The question addressed here is which biaxial strain in the (001) plane brings the mean nearest-neighbour distance of Ti2AlCu (Pmmm) to 2.5444 Å, to within 0.0040 Å, and it is answered by a series of PBEsol calculations with VASP 6.6.1. Only the settings -1.5, 0, +1.5 and +3 % are admissible in the runs, which means that the search proceeds over these values alone.

Starting at 0 %, we obtain 2.5665 Å. Because the value is too high and the direction of the change is not yet known, a second calculation is carried out at +3 %, giving 2.5204 Å.

A linear estimate based on the two latest runs puts the target near +1.4 %. Running at +1.5 %, the nearest available setting, we obtain 2.5417 Å. That is close enough to the target, so the search stops at this point, having taken three runs.